The question for LaCoO3 (Imma) is at which biaxial strain in the (010) plane its density of states near the Fermi level reaches 0.610 states/eV per atom, within 0.010 states/eV per atom. We answer it with PBEsol calculations in GPAW. The calculations can only be run at the following settings: -4.5, -3, -1.5 and 0 %.

Our first run is at 0 %. It gives 0.739 states/eV per atom. Since the first run, made at the end of the range, gave a value that was too high, every setting that could lower it lies on the same side. We take -3 % next and find 0.614 states/eV per atom. With this value inside the tolerance, the search is complete after two runs.